Calculations with PET-OMAD-S, carried out in UPET 0.3.1 for one candidate after another, are used to find which of 10 crystals that contain phosphorus has an estimated Vickers hardness of 3.0 GPa within 0.2 GPa.

For every candidate the formation energy is already known from earlier calculations. The table below collects these values.

| candidate | formation energy (eV/atom) |
|---|---|
| AlIn5AsP5 (P1) | -0.2508 |
| In6SbAs4P (P3m1) | -0.1610 |
| Al6SbAs2P3 (P3m1) | -0.4108 |
| GaP (wurtzite) | -0.3967 |
| Ga4In2SbAs3P2 (P1) | -0.2480 |
| GaIn2P3 (I-4m2) | -0.2503 |
| Al3PN2 (Imm2) | -0.9986 |
| In2AsP (R3m) | -0.1944 |
| Al5Ga2As6P (Cm) | -0.4127 |
| Al2In4PN5 (Cm) | -0.3216 |

Earlier results for crystals that contain phosphorus show that those with a higher formation energy mostly have a lower estimated Vickers hardness. This trend guides the choice of candidates.

1. A first calculation, for Al6SbAs2P3, yields an estimated Vickers hardness of 5.1 GPa.
2. This is too high, so a crystal with a higher formation energy comes next: Ga4In2SbAs3P2, with -0.2480 eV/atom. It gives 4.8 GPa.
3. Since the value exceeds the target, the search moves to In6SbAs4P, whose formation energy of -0.1610 eV/atom is higher. Its result is 2.9 GPa.

The crystal sought is therefore this one, found within the tolerance of the target after three runs.